At what pressure does Ru (hcp) have a change in volume per atom of -3.2 %, to within 0.1 %? I find out with calculations in the unnamed code, using PBEsol. I can only run calculations at the following settings: 4, 8, 12 and 16 GPa.

The run at 16 GPa comes first and gives -4.1 %.

I began at an extreme setting, and the value came out too low. That leaves the settings on a single side, and of these I take 12 GPa next. The result is -3.2 %. With this value inside the tolerance, the search is complete after two runs.